We determine the pressure at which the mean nearest-neighbour distance of ScNbO4 (P-4m2) reaches 2.0201 Å, within 0.0004 Å, using PET-OMat-S+D3(BJ) calculations in UPET. Calculations are available only at 0, 2, 4 and 8 GPa.

We begin at 0 GPa, which gives 2.0225 Å.

The value so far is too high. Since pressure usually brings the atoms closer together, the next run used 4 GPa, which gave 2.0182 Å.

A straight line through the last two runs reaches the target at about 2.2 GPa. The nearest available setting, 2 GPa, gives 2.0203 Å.

This value falls within the tolerance, and no further runs are needed.